A band gap of 3.37 eV, to within 0.06 eV, is the aim of a search among 9 crystals that contain zinc. Candidates are calculated one at a time with mBJ in VASP. Relaxation of the structures had been carried out beforehand with r2SCAN.

Each candidate is listed below with its mean atomic mass, known in advance.

| candidate | mean atomic mass (u) |
|---|---|
| Zn2PbTe2Se (Imm2) | 112 |
| MgZnGe2O4 (Cm) | 37 |
| Zn2CdO3 (R3) | 49 |
| K2Zn6O7 (P4_2/mnm) | 39 |
| Mg2Zn3O5 (Cm) | 32 |
| Mg3ZnCd4O8 (P1) | 45 |
| Zn2AlAuTe4 (I-42m) | 108 |
| Zn3CdTe2Se2 (Pm) | 90 |
| Zn6SeS5 (P3m1) | 53 |

The choice is guided by earlier results for crystals that contain zinc, in which those with a higher mean atomic mass mostly have a smaller band gap.

The first candidate is Mg3ZnCd4O8, for which a band gap of 2.48 eV is obtained.

As the value is too low, Mg2Zn3O5 is calculated next, its mean atomic mass being lower at 32 u. The result is 3.37 eV.

This crystal is therefore the one sought, and the search is ended.